Calculations with rSCAN in VASP were made, one candidate at a time, to find which of 13 crystals of space group Cmcm reached a band gap of 3.691 eV, within 0.200 eV. Before these calculations, the structures had been relaxed using PBE. The search made use of the mean atomic mass, known for every candidate, as listed in the following table.

```
candidate  mean atomic mass (u)
SrRuO3                       47
YAlSi                        48
YAlGe                        63
NaMgVO4                      23
Li4GeO4                      18
LiMgVO4                      21
Li4GeS4                      25
CaGa                         55
CdSeO4                       43
VCrO4                        28
CsCuCl2                      67
CsInCl2                      80
Li4GeS2O2                    22
```

Earlier results for crystals of space group Cmcm showed that those with a higher mean atomic mass mostly had a smaller band gap, and this guided the choice of candidates.

For the first candidate, Li4GeS2O2, the calculation gave a band gap of 2.276 eV.

This was too low, so a crystal with a lower mean atomic mass was tried next: Li4GeO4, with a mean atomic mass of 18 u. It gave 4.749 eV.

A straight line through the last two results placed the target at a mean atomic mass of about 20 u. Of the remaining candidates, LiMgVO4 came nearest, with 21 u, and gave 3.636 eV.

The search therefore ended with this crystal, which came within the tolerance of the target.